**Choosing the strain along [100] under uniaxial stress that gives Ba3In2O6 (I4/mmm) a wanted uniaxial stress**

For Ba3In2O6 (I4/mmm), where does the uniaxial stress hit 0.970 GPa, to within 0.100 GPa, as we vary the strain along [100] under uniaxial stress? We find out with r2SCAN in VASP. What we have to work with is a fixed set of settings, namely -1.5, -0.75, +0.75 and +1.5 %.

First we try +0.75 %. That gives 0.501 GPa. The value so far is too low, and since more stretching needs more tensile stress, the next setting to try is +1.5 %, which gives 1.031 GPa. That is within the tolerance of the target, so the search stops here.